Our question is which of 13 crystals that contain carbon has a density equal to 2.53 g/cm³, within a tolerance of 0.40 g/cm³. We answer it by calculating one candidate at a time, with PET-OMat-S in UPET. To guide the search we use the mean atomic mass, which is known for each candidate and shown in the following table.

| candidate | structure | mean atomic mass (u) |
|---|---|---|
| Hf4CN3 | Pm-3m | 96.00 |
| Hf2TiCN2 | Imm2 | 74.15 |
| Si3Ge4SnC8 | Fmm2 | 36.85 |
| ZnAl3C3 | R3m | 26.05 |
| HfTa2C3 | I4/mmm | 96.07 |
| Ta2NbCN2 | Imm2 | 82.47 |
| Cr4C3N | Pm-3m | 32.25 |
| Si14GeC | P-4m2 | 29.86 |
| HfNb4C5 | R-3m | 61.02 |
| K4PdPtC4 | P-3m1 | 50.59 |
| TaWMo2CN3 | P3m1 | 76.34 |
| TiMoSiC | R3m | 45.98 |
| HfVWC3 | P-3m1 | 74.88 |

To choose among the candidates, we can draw on earlier results for crystals that contain carbon. In these, crystals with a higher mean atomic mass mostly have a higher density. A first calculation is made for K4PdPtC4. The result is 3.41 g/cm³. This is too high, so we next choose a crystal with a lower mean atomic mass: TiMoSiC, whose mean atomic mass is 45.98 u. It gives 5.85 g/cm³. Here the rule of thumb fails: the result for TiMoSiC is further from the target. The mean atomic mass is a useful guide, but not a complete one. We are above the target, so we look for a lower mean atomic mass. The choice falls on Si14GeC, with 29.86 u, which gives 2.61 g/cm³. With this result we have found the crystal we were looking for, and no further candidates need to be examined.